Finding a target bulk modulus among crystals of three elements

We search 15 crystals of three elements for a bulk modulus of 33.7 GPa within 8.0 GPa, running PBE in CP2K on one candidate after another. Earlier calculations supply the volume per atom for every candidate. The table collects these values.

```
candidate,volume per atom (Å³)
NbSeF2 (P4/mmm),21.2
HfTiC2 (P4/mmm),11.3
Sr2SeS (P4/mmm),29.7
AlB3P4 (P-43m),14.0
GeSnO4 (Cmmm),11.4
Hg2TeSe (P3m1),34.2
Al3SbAs2 (Imm2),25.8
Nb3V3As2 (R32),15.3
Ru2SiGe (P4/mmm),13.4
LaLuF6 (P2/m),16.4
NbCu3S4 (P-43m),21.3
ScAgS2 (R3m),21.1
NbAg3S4 (P-43m),28.6
GaIn5P6 (P31m),25.7
NbRuSb (half-Heusler),20.1
```

For crystals of three elements, earlier results link a larger volume per atom to a lower bulk modulus in most cases, and the search follows this trend. Starting with HfTiC2, we obtain 248.0 GPa. To bring the value down, we pick a crystal with a larger volume per atom, Sr2SeS at 29.7 Å³. It gives 43.9 GPa. Too high. The next choice is Hg2TeSe, with a larger volume per atom of 34.2 Å³, and it returns 36.8 GPa. This crystal fits the target of 33.7 GPa, and the search stops here.